Our aim is a crystal with a formation energy of -0.057 eV/atom, within 0.002 eV/atom, among 11 crystals of space group Fmmm that contain tungsten. We calculate candidates one after the other with PBEsol in Quantum ESPRESSO 7.5. Earlier calculations give the mean nearest-neighbour distance for each candidate, as the table lists.

| candidate | mean nearest-neighbour distance (Å) |
|---|---|
| TiW2 | 2.7118 |
| WMo2 | 2.7088 |
| Ta2W | 2.7506 |
| Nb2W3 | 2.7355 |
| Nb2W | 2.7589 |
| W4Mo3 | 2.7154 |
| Ta2W3 | 2.7300 |
| WMo4 | 2.7121 |
| W2Mo | 2.7222 |
| Re2W | 2.6873 |
| TiW4 | 2.7213 |

Earlier results for crystals of space group Fmmm that contain tungsten show that those with a larger mean nearest-neighbour distance mostly have a lower formation energy, and this guides the choice. First we calculate W4Mo3 and obtain -0.003 eV/atom. We are above the target and move to a larger mean nearest-neighbour distance: Ta2W3, at 2.7300 Å, yields -0.045 eV/atom. By linear estimate from the last two results, the target lies near a mean nearest-neighbour distance of 2.7342 Å. The closest remaining candidate, Nb2W3 at 2.7355 Å, gives -0.057 eV/atom. The search ends with Nb2W3, which gives -0.057 eV/atom and meets the target.